**Selection among crystals of three elements by band gap**

Which of the 10 crystals of three elements has a band gap of 1.69 eV, to within 0.10 eV? Calculations with GLLB-SC in GPAW 26.7.0 answer this, taking one candidate at a time. The geometries were taken from a prior relaxation with r2SCAN+rVV10.

Values of mean atomic mass, already known for all candidates, are as follows.

\begin{tabular}{lrr}
\hline
candidate & structure & mean atomic mass (u) \\
\hline
Pb2SeS & P4mm & 131 \\
HfSnO3 & R-3 & 69 \\
MgSnS2 & P4/nmm & 52 \\
Ge2Bi2Te5 & P-3m1 & 133 \\
AlBN2 & Amm2 & 16 \\
Ge4Te3Se & Pmc2\_1 & 94 \\
Pb2TeSe & Pmn2\_1 & 155 \\
SnPS3 & R-3 & 49 \\
SnICl & Pnma & 94 \\
IrTe6Br3 & R-3c & 120 \\
\hline
\end{tabular}

In earlier results for crystals of three elements, the band gap mostly falls as the mean atomic mass rises: a higher mean atomic mass goes with a smaller band gap. The candidates are chosen accordingly.

SnICl is calculated first. Its band gap is 3.88 eV.

The value is above the target, which calls for a higher mean atomic mass. Ge2Bi2Te5, at 133 u, gives 1.15 eV.

From a straight line through the two latest results, the mean atomic mass sought is about 125 u, so IrTe6Br3, whose mean atomic mass of 120 u is nearest among those remaining, is calculated next. It gives 1.69 eV.

IrTe6Br3 meets the target with 1.69 eV.